Which biaxial strain in the (001) plane gives Si3Ge4Sn (Cm) a volume per atom of 22.76 Å³? We accept results within 0.04 Å³. The calculations use VASP 6.6.1 with r2SCAN. Only a fixed set of settings can be used. These are -0.8, 0, +0.8 and +1.6 %.

The first run, at +1.6 %, gives 23.63 Å³. With the value too high, and knowing that stretching a crystal usually gives it more volume, we choose 0 %. This run gives 23.04 Å³. We draw a straight line through the last two results. It meets the target near -0.76 %. We run at -0.8 %, the closest setting, and get 22.76 Å³. That is within the tolerance, so the search stops here.